This section looks for a maximum zone-centre phonon frequency without LO shift of 655 cm⁻¹ among 11 crystals that contain aluminium, with a tolerance of 20 cm⁻¹. Calculations use PET-OMat-S in UPET and are done one by one. Earlier calculations give the mean nearest-neighbour distance for each candidate. These values are listed below.

```
candidate,structure,mean nearest-neighbour distance (Å)
Al2NiCu5,R-3m,2.4963
AlInAg2Te4,I-4,2.7235
AlMoC2,P-6m2,2.0187
Al3Cu2Ru,P4/mmm,2.5819
KAlSi,half-Heusler,2.9287
HfAlC2,P-6m2,2.1538
AlGaBiP,Pmm2,2.5226
Al3RhN,Pm-3m,2.1396
Al6CuPt3Rh2,Cmmm,2.6378
NbAlCoNi,Pmmm,2.5740
ZnAl4Pd,I422,2.6262
```

Earlier data on crystals that contain aluminium show a trend. A larger mean nearest-neighbour distance mostly comes with a lower maximum zone-centre phonon frequency without LO shift.

We start with AlGaBiP, which gives 369 cm⁻¹.

To bring the value up, a crystal with a smaller mean nearest-neighbour distance is chosen. This is AlMoC2 (2.0187 Å), which gives 666 cm⁻¹.

This meets the target. AlMoC2 gives 666 cm⁻¹. The search took two runs.